# Locating a prescribed formation energy within crystals that contain silver

Which of 12 crystals that contain silver has a formation energy of -0.22 eV/atom, within 0.02 eV/atom? The formation energy is calculated with r2SCAN in VASP 6.6.1, one candidate at a time. Known values of the mean nearest-neighbour distance, from previous calculations, for all candidates:

```
candidate           mean nearest-neighbour distance (Å)
Ag2GePbTe4 (Ama2)                                  2.70
ZnCuAgSnSe4 (C2)                                   2.47
Ag2Au (C2/c)                                       2.90
Ag2PtI3Br (Amm2)                                   2.69
RbIn2AgBr8 (P-1)                                   2.72
InTlAg2S4 (I-4)                                    2.51
TiAl2Ag (P-6m2)                                    2.79
MgAg2Pb (P6_3/mmc)                                 2.83
Ag3Bi2PSe6 (P-3m1)                                 2.83
Al3Ni2Ag (P2/m)                                    2.47
Al5Cu4Ag (C2/m)                                    2.48
NbAg5Sn2 (Pmm2)                                    2.87
```

For crystals that contain silver, earlier results link a larger mean nearest-neighbour distance to a higher formation energy in most cases. Candidates are chosen with this in mind.

Run 1: Ag2PtI3Br, with a formation energy of -0.28 eV/atom. Below target, so the next candidate is RbIn2AgBr8, with a larger mean nearest-neighbour distance of 2.72 Å. It gives -1.17 eV/atom. The result for RbIn2AgBr8 moved away from the target, against the rule of thumb. The mean nearest-neighbour distance alone does not decide the outcome. The search continues. Since the value is below the target, the search moves to a larger mean nearest-neighbour distance. Ag2Au, at 2.90 Å, yields -0.07 eV/atom. Linear estimate from the last two results: a mean nearest-neighbour distance of about 2.88 Å. The closest remaining candidate is NbAg5Sn2, at 2.87 Å. Result: 0.15 eV/atom. NbAg5Sn2 moved the value away from the target. The mean nearest-neighbour distance is therefore not the only factor, and the search continues. Since the value is above the target, the search moves to a smaller mean nearest-neighbour distance. TiAl2Ag, at 2.79 Å, yields -0.22 eV/atom. This crystal is the one sought, and the search stops after five runs.